Calculations with MACE-MPA-0, carried out in MACE for one candidate after another, are used to find which of 12 crystals that contain aluminium has an elastic constant C11 of 259.73 GPa within 9.00 GPa. The table that follows lists the formation energy of each candidate, taken from earlier calculations.

| candidate | formation energy (eV/atom) |
|---|---|
| AlCuO2 (P3m1) | -1.7897 |
| Al4B4As3P5 (P3m1) | -0.1499 |
| Al7GaAg4 (R3m) | 0.0059 |
| ScAlFe4N2 (P-6m2) | -0.0339 |
| Hf6AlSiC4 (P-6m2) | -0.8690 |
| SrAl2InAs (P3m1) | -0.2928 |
| ScAl2Sb3 (P-6m2) | -0.2440 |
| Al2In2S3O3 (R3) | -1.3416 |
| Sc2TiAlO6 (R32) | -3.1592 |
| Al3B2As3P2 (R3m) | -0.1511 |
| Mn2Al2GaGe (P4mm) | -0.1978 |
| TaAl2Ir (I-4m2) | -0.4491 |

In the search that follows, one guide is the trend seen earlier for crystals that contain aluminium: where the formation energy is higher, the elastic constant C11 is mostly lower. Calculated first, SrAl2InAs has an elastic constant C11 of 42.66 GPa. Since the value falls short of the target, the search moves to AlCuO2, whose formation energy of -1.7897 eV/atom is lower. Its result is 192.41 GPa. The result lies below the target. The next candidate therefore has a lower formation energy, namely Sc2TiAlO6 at -3.1592 eV/atom, and gives 265.05 GPa. With this result inside the tolerance, the search among the crystals stops here.